# A search among films that contain germanium for a chosen work function

Goal: a work function of 4.654 eV, to within 0.040 eV. The candidates are 9 films that contain germanium. r2SCAN calculations in VASP are run for one at a time. We start from earlier calculations. They give the following mean nearest-neighbour distance for the candidates.

\begin{tabular}{lrrr}
\hline
candidate & crystal structure & film & mean nearest-neighbour distance (Å) \\
\hline
GeSn(100) & C2/m & 8.1 Å & 2.6593 \\
NbWSi2Ge2(100) & C2/m & 4.1 Å & 2.5274 \\
NaAlGe(100) & P4/nmm & 6.2 Å & 2.7278 \\
NiIrSiGe(110) & Pmm2 & 6.8 Å & 2.3744 \\
ScAgGe(10-10) & P-62m & 13.8 Å & 2.6888 \\
CoGe(001) & P2\_13 & 4.6 Å & 2.3229 \\
HfNiGe2(100) & Pmn2\_1 & 5.8 Å & 2.4588 \\
NiPtSiGe(010) & P2\_1/m & 7.1 Å & 2.3096 \\
Si3Ge4C(11-20) & P3m1 & 5.6 Å & 2.2231 \\
\hline
\end{tabular}

Among films that contain germanium, a larger mean nearest-neighbour distance mostly goes with a smaller work function. Earlier results show this. We use it to pick the next candidate.

Candidate one is NiPtSiGe(010). Its calculated work function is 4.819 eV.

Above target, so the search turns to a larger mean nearest-neighbour distance. NiIrSiGe(110) has 2.3744 Å and gives 4.728 eV.

The linear estimate is a mean nearest-neighbour distance of about 2.4271 Å. Nearest among the rest is HfNiGe2(100), with 2.4588 Å. Its result is 4.236 eV.

The search ends here without a match. From the results so far and the rule behind the search, the wanted crystal should have a mean nearest-neighbour distance between 2.3744 Å and 2.4588 Å. None of the untried candidates falls in that range. The closest result came from NiIrSiGe(110), at 4.728 eV.